## Finding the biaxial strain in the (0001) plane at which CaAlSi (P-6m2) reaches a wanted Fermi velocity

Question: for which biaxial strain in the (0001) plane is the Fermi velocity of CaAlSi (P-6m2) equal to 6.62 ×10⁵ m/s, within 0.01 ×10⁵ m/s? I settle it with calculations at the PBE level in SIESTA. I can only carry out calculations at 0, +0.5, +1 and +1.5 % and at no other setting.

The first run, at +1 %, gives 6.67 ×10⁵ m/s. This is too high, and one run does not tell me which way to go, so I try +1.5 %. It gives 6.71 ×10⁵ m/s. A straight line through the last two runs reaches the target at about +0.38 %. The nearest available setting is +0.5 %, which gives 6.62 ×10⁵ m/s. I am now within the tolerance of the target and stop after three runs.